The target was a lattice parameter a of 9.11 Å for K5AgTe3 (P-62m), within 0.02 Å, reached by varying the pressure. The calculations used PET-MAD-S 1.6 in UPET 0.3.1. Runs were possible only at 0, 0.5, 1 and 2 GPa.

Run 1 was made at 0 GPa and gave 9.46 Å. It is known that pressure usually shortens the lattice parameters. Because the current value was too high, 0.5 GPa was chosen next. It gave 9.35 Å.

A straight line through the two latest runs gave about 1.59 GPa for the target, so the next run was at 2 GPa, the closest available. It gave 9.12 Å. The result fell inside the tolerance, so no further runs were made. The search took three runs.